Among 11 crystals that contain indium, which one has a maximum zone-centre phonon frequency without LO shift of 182.9 cm⁻¹ (within 20.0 cm⁻¹)? We compute candidates singly with PET-OMAD-S in UPET.

From earlier calculations we already know the bulk modulus of every candidate. The table collects these values.

| candidate | bulk modulus (GPa) |
|---|---|
| MgIn2GeN4 (I-4) | 141 |
| In2Cu2Se3S (C2) | 63 |
| ScGaInN3 (P-3m1) | 189 |
| KIn6Cu4 (P-6m2) | 56 |
| In2Au (antifluorite) | 68 |
| YSc2InN4 (R-3m) | 177 |
| Ba3In2O5F2 (I4/mmm) | 92 |
| MgIn4CdSe8 (F-43m) | 56 |
| AlIn5Sb4P2 (P3m1) | 48 |
| RbInTe2 (I4/mcm) | 14 |
| InN (wurtzite) | 129 |

We let earlier results guide the choice: for crystals that contain indium, the maximum zone-centre phonon frequency without LO shift is mostly higher where the bulk modulus is higher.

The first candidate is In2Cu2Se3S, and its maximum zone-centre phonon frequency without LO shift comes out as 290.0 cm⁻¹.

We need a lower bulk modulus and take AlIn5Sb4P2, with 48 GPa. It returns 411.8 cm⁻¹.

AlIn5Sb4P2 goes against the rule of thumb and moves away from the target. The bulk modulus alone does not decide, and we go on. We need a lower bulk modulus and take RbInTe2, with 14 GPa. It returns 182.4 cm⁻¹.

This meets the target 182.9 cm⁻¹, so this crystal is the one we look for. The search ends after three runs.